We searched 12 crystals that contain iron for a density of 7.074 g/cm³ (within 0.100 g/cm³). The density of each candidate was computed in turn with PET-OMat-S in UPET. We start from the mean atomic mass, known in advance for all candidates:

```
candidate,mean atomic mass (u)
YFeNiSi2 (I-4m2),52
Mn2Fe2Ni5Pt (P4mm),71
Fe3PdB2 (Fmm2),49
ZrHfAlFe (F-43m),88
LiFeAsO4 (I-4),29
Fe3Au3O8 (R32),63
Fe3NiSi2 (Amm2),47
MnFe2CoB4 (Pm),34
Fe2Ge (P6_3/mmc),61
Fe7Ni (Pmmm),56
FeAs2 (Pnnm),69
FeCo2Cu (P4/mmm),59
```

Earlier results for crystals that contain iron show that those with a higher mean atomic mass mostly have a higher density, and we use this to guide the choice among them. The search starts with ZrHfAlFe, which gives 8.595 g/cm³. Being above the target, this calls for a candidate with a lower mean atomic mass. Mn2Fe2Ni5Pt, at 71 u, gives 9.752 g/cm³. Contrary to the rule of thumb, Mn2Fe2Ni5Pt takes us further from the target. The mean atomic mass evidently does not decide everything, and the search goes on. Being above the target, this calls for a candidate with a lower mean atomic mass. Fe3NiSi2, at 47 u, gives 7.086 g/cm³. This is close enough to 7.074 g/cm³ to satisfy the tolerance, and we take this crystal as the result.